A crystal with a given formation energy among crystals that contain arsenic

Task: find which of 11 crystals that contain arsenic has a formation energy of -0.6970 eV/atom within 0.0300 eV/atom, calculating the formation energy with r2SCAN+D3(BJ)-ATM in the unnamed code for one candidate at a time. The mean atomic mass, already known, is listed for each candidate:

| candidate | mean atomic mass (u) |
|---|---|
| Al5SbAs4 (Imm2) | 55.6 |
| Ca3Ag3AsP2 (P-62c) | 64.5 |
| AlIn5Sb4As2 (Cm) | 103.2 |
| Ag3AsS4 (Pmn2_1) | 65.8 |
| Ga3Sb2As (P3m1) | 87.9 |
| As4S3O3 (C2) | 44.4 |
| AlGa2As2P (P3m1) | 57.9 |
| Al2GaIn2As5 (R3m) | 72.8 |
| AlGa2InAs4 (Amm2) | 72.6 |
| AsPO4 (Cmcm) | 28.3 |
| Al3AsP2 (Cmc2_1) | 36.3 |

Guide: for crystals that contain arsenic, earlier results show a higher formation energy mostly where the mean atomic mass is higher.

1. Al2GaIn2As5 comes first and yields -0.4528 eV/atom.
2. The result is too high. AlGa2As2P, with the lower mean atomic mass of 57.9 u, follows and gives -0.5191 eV/atom.
3. To come down, the search turns to a lower mean atomic mass: As4S3O3 (mean atomic mass 44.4 u) yields -0.6744 eV/atom.

This is the crystal sought. The search took three runs.